Using the unnamed code with PBE, we search for the biaxial strain in the (0001) plane at which the in-plane stress of SnC (R3m) equals -5.150 GPa to within 0.500 GPa. Only the following settings can be computed: -1.5, -0.75, +0.75 and +1.5 %.

We begin at -0.75 %, which gives -2.371 GPa. The result is too high. Physics helps with the next choice here: more stretching needs more tensile stress. Following this, we move to -1.5 %, which gives -4.897 GPa. This is within the tolerance, so the search ends here.